### Search over strain along the line at right angles to a shortest lattice vector under uniaxial stress for a target maximum zone-centre phonon frequency without LO shift of GaSe (single layer)

I wanted to find the strain along the line at right angles to a shortest lattice vector under uniaxial stress at which the maximum zone-centre phonon frequency without LO shift of GaSe (single layer) reaches 302.8 cm⁻¹, within 0.5 cm⁻¹, using PBE calculations in GPAW 26.7.0. Calculations can be carried out at -3, -1.5, 0, +1.5 and +3 % and at no other setting.

The first run, at 0 %, gave 300.3 cm⁻¹. With the value too low and only one run done, I chose +1.5 % as a probe. It gave 297.8 cm⁻¹. From a straight line through the last two runs I expected the target near −1.5 %. The run at −1.5 %, the nearest setting, gave 302.6 cm⁻¹. The result lies within the tolerance of the target, so no further runs are needed.